Finding the biaxial strain in the (0001) plane that gives SrBiAsO6 (P312) a chosen maximum zone-centre phonon frequency without LO shift

For SrBiAsO6 (P312), the task is to find the biaxial strain in the (0001) plane at which the maximum zone-centre phonon frequency without LO shift equals 641.57 cm⁻¹ to within 2.00 cm⁻¹. The runs below are PET-OMAD-S calculations done in UPET 0.3.1. Keep in mind that the settings are fixed in advance. Only -2.4, -1.2, 0, +1.2 and +2.4 % can be used.

A first calculation at 0 % yields 630.13 cm⁻¹. The value is below the target. With only one run, the direction is not yet known, so we try +2.4 % next, which gives 618.54 cm⁻¹.

A straight line through the last two runs reaches the target at about −2.4 %. The nearest available setting is −2.4 %, which gives 648.96 cm⁻¹. The last two runs define a straight line, which crosses the target at about −1.2 %. At −1.2 %, the nearest available setting, the result is 640.18 cm⁻¹. This is within the tolerance, so the search ends after four runs.